The aim is to find the biaxial strain in the (001) plane that brings the volume per atom of Ba2TiTaO6 (P4/mmm) to 13.976 Å³, within a tolerance of 0.020 Å³. The calculations are carried out with MACE-MPA-0 in MACE 0.3.16. No settings other than -1, 0, +1 and +2 % could be computed in this series.

At +2 %, the result was 14.144 Å³. The present result is too high, and because stretching a crystal usually gives it more volume, the appropriate side of the range is clear. The next run, at 0 %, returned 13.815 Å³.

The last two results, joined by a straight line, indicate roughly +1.0 %. At +1 %, the closest setting, the result was 13.975 Å³. The result agrees with the target of 13.976 Å³ within the tolerance, so no further runs are needed. The search took three runs.